The band gap of crystals that contain chlorine and a search for a chosen value

We are looking for a crystal among 13 crystals that contain chlorine whose band gap is 1.432 eV to within 0.200 eV. The band gap is calculated for one candidate after another, using PBE+SOC in SIESTA. For each candidate, the formation energy is known from previous calculations. These values are collected here.

```json
[
  {"candidate": "AgCl", "structure": "rock salt", "formation energy (eV/atom)": -0.511},
  {"candidate": "CaMgAsCl", "structure": "Pmm2", "formation energy (eV/atom)": -1.339},
  {"candidate": "Tl3BrCl2", "structure": "P-6m2", "formation energy (eV/atom)": -1.047},
  {"candidate": "K3BrCl2", "structure": "P-6m2", "formation energy (eV/atom)": -2.068},
  {"candidate": "Rb3BrCl2", "structure": "P-6m2", "formation energy (eV/atom)": -2.093},
  {"candidate": "CsCl", "structure": "rock salt", "formation energy (eV/atom)": -2.247},
  {"candidate": "In3BrCl2", "structure": "P-6m2", "formation energy (eV/atom)": -0.908},
  {"candidate": "Cs2CdHgCl6", "structure": "Fm-3m", "formation energy (eV/atom)": -1.570},
  {"candidate": "Ag3BrCl2", "structure": "P-6m2", "formation energy (eV/atom)": -0.486},
  {"candidate": "LiCl", "structure": "rock salt", "formation energy (eV/atom)": -1.927},
  {"candidate": "K4I3Cl", "structure": "Pm-3m", "formation energy (eV/atom)": -1.821},
  {"candidate": "K4ICl3", "structure": "Pm-3m", "formation energy (eV/atom)": -2.022},
  {"candidate": "NaClF2", "structure": "R-3m", "formation energy (eV/atom)": -1.629}
]
```

Among crystals that contain chlorine, earlier results show that the band gap is mostly smaller when the formation energy is higher. This guided which candidate we tried.

1. The first candidate is K4ICl3, and its band gap comes out as 4.405 eV.
2. The result is above the target. Following the rule of thumb, we turn to a higher formation energy and try Tl3BrCl2 (−1.047 eV/atom), which gives 2.082 eV.
3. Drawing a straight line through the last two results, we expect the target near a formation energy of −0.774 eV/atom. The closest remaining candidate is In3BrCl2 (−0.908 eV/atom), which yields 1.387 eV.

This crystal fulfils the target of 1.432 eV. It is the one we were looking for, found after three runs.